The mean nearest-neighbour distance of CaHfFe2O6 (R32) is to be brought to 1.9616 Å, within 0.0020 Å. The required pressure is found by runs with PBEsol, done in VASP. Runs are possible only at 0, 1.5, 3 and 6 GPa.

The first run is made at 6 GPa. It gives 1.9234 Å. 1.5 GPa is chosen next. The reason is that the current value is too low and pressure usually brings the atoms closer together. The run at 1.5 GPa gives 1.9572 Å. Moving on in the same direction, 0 GPa is tried. It gives 1.9622 Å. The target of 1.9616 Å is therefore reached within the tolerance. The search stops here. An interpolation between the runs places exactly 1.9616 Å at about 0.18 GPa.

The table below lists each run from the text above. The order is that in which the runs were made.

| pressure (GPa) | mean nearest-neighbour distance (Å) |
|---|---|
| 6 | 1.9234 |
| 1.5 | 1.9572 |
| 0 | 1.9622 |